This record addresses the following question: at which biaxial strain in the (001) plane does the density of Ge (diamond) reach 5.19 g/cm³, within 0.01 g/cm³? The answer is determined by calculations with PBE in CP2K. The search is restricted to the computed settings, namely -3.6, -2.4, -1.2 and 0 %.

The search begins at 0 %, where the result is 5.03 g/cm³. As stretching a crystal usually lowers its density, and the value obtained so far was too low, the search continued with -1.2 %. The result was 5.10 g/cm³.

A straight line through the last two runs reaches the target at about -2.7 %. The nearest available setting is -2.4 %, which gives 5.19 g/cm³. The result is close enough to 5.19 g/cm³, so no further runs are needed. The search took three runs.